The minimum direct gap of CdSe (zinc blende) is to be brought to 1.892 eV, within 0.040 eV, by choice of the thickness of a film with (110) faces. Runs at several settings are calculated with PBEsol in FLEUR. Prior to these calculations, the structures were relaxed with r2SCAN. The runs are restricted to 4.3, 6.5, 8.7 and 10.9 Å.

At 6.5 Å, a value of 1.442 eV is found in the first run. Too low a value is found, but one run does not show the direction. A second run at 4.3 Å gives 1.881 eV. This result is accepted, as it falls within the tolerance of the target. The search required two runs.